This section finds the pressure at which LiAl (Fd-3m) has a Fermi velocity of 5.302 ×10⁵ m/s, within 0.020 ×10⁵ m/s. The runs use RPBE in VASP. The available runs are limited to 0, 5, 10 and 15 GPa.

The search starts at 0 GPa. This gives 5.509 ×10⁵ m/s. Too high a result at the end of the range leaves only one direction open. The first run gave such a result. The next run therefore uses 5 GPa. It yields 5.351 ×10⁵ m/s.

The direction was right, but the step was too small. A run further on, at 15 GPa, gives 5.165 ×10⁵ m/s. The runs at 5 GPa and 15 GPa lie on either side of the target. The next one is at 10 GPa, between them. The result is 5.261 ×10⁵ m/s. Between 5 GPa and 10 GPa there is no further setting. The target of 5.302 ×10⁵ m/s falls between their results, but neither lies within the tolerance. So the search stops here. The closer one is 10 GPa, giving 5.261 ×10⁵ m/s. A linear estimate places the target at about 7.7 GPa.